**Determination of the share of P replaced by Sb at which GaP (zinc blende) attains a target lattice parameter a**

The question addressed was at which share of P replaced by Sb the lattice parameter a of GaP (zinc blende) attains 6.111 Å, within 0.030 Å. It was answered by r2SCAN calculations performed with the unnamed code. For this search, computations are limited to the settings 0, 12.5, 50, 87.5 and 100 %.

The first run, at 50 %, gave 5.792 Å. With the value below the target and only one run available, a second point was required. At 12.5 %, 5.539 Å was obtained. A straight line through the last two runs reaches the target at about 97 %. The nearest available setting, 100 %, was used next and gave 6.132 Å. The target of 6.111 Å is thus met within the tolerance, and the search is ended after three runs.

All runs described above are listed in the table below in the order in which they were performed.

| share replaced (%) | a (Å) |
|---|---|
| 50 | 5.792 |
| 12.5 | 5.539 |
| 100 | 6.132 |